Sought is a crystal among 14 films that contain scandium whose band gap lies within 0.06 eV of 1.55 eV. Calculations use PBEsol in VASP, one candidate after another. The mean nearest-neighbour distance of each candidate is known from earlier calculations:

| candidate | crystal structure | film | mean nearest-neighbour distance (Å) |
|---|---|---|---|
| YScIn2N4(11-20) | R-3m | 6.7 Å | 2.17 |
| ScGaN2(001) | Fd-3m | 6.5 Å | 2.13 |
| ScAl5SeC3S2(10-10) | – | 10 Å, Sc at the surface | 2.04 |
| CuScO2(10-10) | R-3m | 5.5 Å | 1.82 |
| ScAlO3(11-20) | R3m | 11.2 Å | 1.87 |
| MgSc6Zn2Al3(110) | – | 7 Å, Zn at the surface | 2.89 |
| ScNiSb(110) | half-Heusler | 6.4 Å | 2.53 |
| Sc2Al4Ga3N9(010) | – | 14 Å, Sc at the surface | 1.92 |
| ScSe(001) | – | 8 Å, Sc at the surface | 2.61 |
| ScIn3(111) | Cu3Au type | 10.3 Å | 3.07 |
| Sc2Al3N5(001) | – | 10 Å, Sc at the surface | 2.02 |
| Sc2AlN3(100) | C2/m | 13.8 Å | 2.07 |
| YScInN3(110) | I4mm | 4.7 Å | 2.21 |
| YSc2In3N6(100) | C2/m | 20.9 Å | 2.26 |

For films that contain scandium, earlier results suggest that a larger mean nearest-neighbour distance mostly comes with a smaller band gap. The candidates are picked with this in mind. Candidate one, ScSe(001), has a band gap of 0.00 eV. The result lies below the target, so ScAl5SeC3S2(10-10), whose mean nearest-neighbour distance is smaller at 2.04 Å, is tried. It gives 1.53 eV. That matches the target of 1.55 eV, and the search stops after two runs.